At what share of Sb replaced by As does the formation energy of Ga3InSb4 (Amm2) reach -0.1807 eV/atom, within 0.0050 eV/atom? We answer this with PBE calculations in Quantum ESPRESSO. Only a fixed set of settings can be run: 0, 25, 50, 75 and 100 %.

First run: at 100 %, we get -0.2999 eV/atom. Since the first setting was at the end of the list and gave a value that is too low, the remaining settings all lie on one side. We take 75 %. The result is -0.2145 eV/atom.

Good direction, but we need more. At 25 % the result is -0.1775 eV/atom. The search ends here, after three runs, since this result meets the target within the tolerance. If we interpolate between the runs, the value hits exactly -0.1807 eV/atom at about 29.3 %.

The following table sums up the runs. Rows follow the order in which they were made.

| share replaced (%) | formation energy (eV/atom) |
|---|---|
| 100 | -0.2999 |
| 75 | -0.2145 |
| 25 | -0.1775 |